Problem: which of 9 crystals that contain boron has an elastic constant C13 of 57.0 GPa, within 3.0 GPa? We calculate the elastic constant C13 one candidate at a time, with PET-OMat-S in UPET.

Before starting, we collect the formation energy of each candidate. These results come from earlier calculations and appear in the table below.

```
candidate     structure  formation energy (eV/atom)
Al5Ga3B2As10        R3m                       -0.21
Fe5GeB2          I4/mcm                       -0.24
CaZrPt6B           P4mm                       -0.85
GaB2SbAs2         I-4m2                        0.15
AlB2AsP2          I-4m2                       -0.18
Ti2CrB2          P4/mbm                       -0.66
VGe2B               R3m                        0.24
AlB3As2P2           R3m                       -0.10
Al3Ga4BAs4N4       P3m1                       -0.22
```

For crystals that contain boron, earlier results link the formation energy to the elastic constant C13. A higher formation energy mostly comes with a lower elastic constant C13. The search follows this trend.

The first candidate is VGe2B. Its elastic constant C13 comes out as 53.9 GPa.

The last result lies below the target. We pick GaB2SbAs2, since its formation energy of 0.15 eV/atom is lower. Its result is 57.0 GPa.

The value 57.0 GPa for GaB2SbAs2 lies within the tolerance. So GaB2SbAs2 is the answer, found after two runs.